### Finding the biaxial strain in the (001) plane at which Ti2Si3Ge (P2/c) reaches a target strain normal to the plane

To find the biaxial strain in the (001) plane that gives Ti2Si3Ge (P2/c) a strain normal to the plane of 0.358 % (within 0.070 %), I ran a series of PET-OMat-S calculations in UPET. Of all the settings one might want, only -2, -1, +1 and +2 % can actually be computed.

I started at +1 %, which gives -0.356 %.

The value so far is too low. Since a crystal that is stretched in a plane usually gets thinner across it, the next setting to try is -1 %, which gives 0.380 %.

That is within tolerance of the target, so the search stops here.